The task is to find a crystal with a minimum direct gap of 2.9 eV, within 0.1 eV, among 14 films that contain titanium. The minimum direct gap of each candidate is computed separately with PBE in the unnamed code.

Values of mean nearest-neighbour distance for the candidates, known from earlier calculations, are given in the table.

| candidate | crystal structure | film | mean nearest-neighbour distance (Å) |
|---|---|---|---|
| TiSiC2(11-20) | P3m1 | 8.0 Å | 1.9045 |
| Sr3Ca3Ti6Se4O14(100) | – | 8 Å, Se at the surface | 2.0962 |
| Mg2TiSiO6(0001) | – | 9 Å, Si at the surface | 1.8012 |
| TiSiO4(100) | Cmmm | 6.3 Å | 1.7615 |
| SrCaTi2O6(100) | I-42m | 5.5 Å | 1.9605 |
| TiWO5(100) | Pmn2_1 | 7.6 Å | 1.7789 |
| HfTiO4(001) | P2/c | 10.2 Å | 1.9011 |
| Sr3Ca3Ti6S4O14(100) | – | 8 Å, S at the surface | 2.0800 |
| Mg2TiSnO6(0001) | – | 9 Å, Sn at the surface | 1.9093 |
| Sr2ZrTiO6(100) | I4/m | 5.7 Å | 2.0232 |
| LiLaTiO4(100) | P4/nmm | 5.6 Å | 2.0004 |
| TiS2(110) | Pca2_1 | 12.7 Å | 2.3579 |
| Mg2TiGeO6(0001) | – | 9 Å, Ge at the surface | 1.8430 |
| TiZnO3(010) | Pna2_1 | 7.6 Å | 1.8750 |

For films that contain titanium, earlier results indicate that the minimum direct gap is mostly smaller where the mean nearest-neighbour distance is larger. The choice of candidates follows this trend. We begin with Mg2TiSnO6(0001) and obtain 2.1 eV. This is too low, so a crystal with a smaller mean nearest-neighbour distance is tried next: Mg2TiSiO6(0001), whose mean nearest-neighbour distance is 1.8012 Å. It gives 3.4 eV. Linear estimate from the last two points: a mean nearest-neighbour distance of about 1.8428 Å. The closest remaining candidate is Mg2TiGeO6(0001), at 1.8430 Å, which gives 3.5 eV. The result for Mg2TiGeO6(0001) moved away from the target, against the rule of thumb. The mean nearest-neighbour distance is therefore not the only factor. The search continues. As the value was too high, I moved to TiSiC2(11-20), whose mean nearest-neighbour distance of 1.9045 Å is larger. It gave 0.7 eV. A straight line through the last two results puts the target at a mean nearest-neighbour distance of about 1.8562 Å. Of the remaining candidates, TiZnO3(010) comes nearest (1.8750 Å). It gives 2.9 eV. The result meets the target of 2.9 eV, so this is the crystal that was looked for.